Target: a mean nearest-neighbour distance of 2.811 Å for Ti3Sn (Cmcm), within 0.001 Å. To get there, the strain along [010] under uniaxial stress is changed and each run is calculated in VASP with r2SCAN. Calculations are limited to -1, 0, +1 and +2 %.

First run at 0 %: 2.820 Å. The value is above the target. To learn the direction, +1 % is tried next and gives 2.811 Å. That is within the tolerance of the target, so the search stops here.